Worked exercise: using r2SCAN in VASP 6.6.1, determine the pressure for which the lattice parameter a of SnPbSeS (R3m) equals 4.160 Å to within 0.004 Å. We are restricted to the settings 0, 1, 2 and 3 GPa, since runs are possible at these and at no others.

At 0 GPa the calculation gives 4.232 Å. Our value is too high at this stage. Since pressure usually shortens the lattice parameters, the next setting to try is 2 GPa, and it gives 4.183 Å.

A linear estimate from the last two runs puts the target at roughly 2.9 GPa. The nearest setting we can use is 3 GPa, and there the result is 4.162 Å. We are within the tolerance, so the search is complete.